# Worked example: finding the biaxial strain in the (001) plane at which CaHfNi2C2 (P-4m2) reaches a chosen mean nearest-neighbour distance

The task: find the biaxial strain in the (001) plane at which CaHfNi2C2 (P-4m2) has a mean nearest-neighbour distance of 1.959 Å, give or take 0.002 Å. Each trial is an AM05 calculation run in VASP. The available settings are limited to -3, -2, -1 and 0 %.

Run one is at 0 % and yields 2.001 Å. So far the result is too high. Here it helps that stretching a crystal usually moves its atoms apart. Following that, we move to -1 %, which gives 1.987 Å.

Using a linear estimate through the last two points gives about -3.0 %. The nearest setting is -3 %, and there the value is 1.959 Å. This meets the target of 1.959 Å within the tolerance, which took three runs in all.